Screening crystals that contain phosphorus by minimum direct gap

Among 10 crystals that contain phosphorus, the task is to find one with a minimum direct gap of 1.8 eV, within 0.1 eV. Candidates were run with G0W0@PBE in VASP, one by one. The crystal structures were relaxed beforehand with PBEsol, a different method from the one used for the values here.

The mean atomic mass of every candidate is already known and is listed below.

```
candidate,mean atomic mass (u)
Al4As3P (Cm),45
Ga3As2P (Imm2),65
Ga3AsP2 (I-4m2),58
B2SbP (P-4m2),44
Al2AsP (P3m1),40
Al2SbP (P-4m2),52
Al5InP6 (Pmm2),36
Ga2In2As3P (Pm),78
AlGaSbP (R3m),62
Mg3PH3 (Pm-3m),15
```

Earlier data on crystals that contain phosphorus point the way here. Those with a higher mean atomic mass mostly show a smaller minimum direct gap.

First in line is Mg3PH3. Its minimum direct gap is 3.8 eV. Since the value is too high, the next candidate should have a higher mean atomic mass. That is Ga3AsP2, at 58 u, and it yields 2.2 eV. A straight-line estimate through the last two results lands at a mean atomic mass of about 69 u. Since Ga3As2P, at 65 u, is closest among the rest, it was run next and gave 1.8 eV. This crystal is the one we were looking for, so the search stops here.